For Ba2ZrSnO6 (P4/mmm), the biaxial strain in the (110) plane that gives a band gap of 3.667 eV, within 0.030 eV, is sought with LAK calculations in VASP. Only the settings 0, +1.2, +2.4 and +3.6 % are available for runs.

Starting at 0 % gives 4.046 eV. The first run used the extreme setting and gave a value that is too high, so only settings on one side remain. The next is +1.2 %, which gives 3.856 eV.

On a straight line through the last two points, the target lies at about +2.4 %. A run at the nearest setting, +2.4 %, gives 3.669 eV. The result lies within tolerance, and the search is complete after three runs.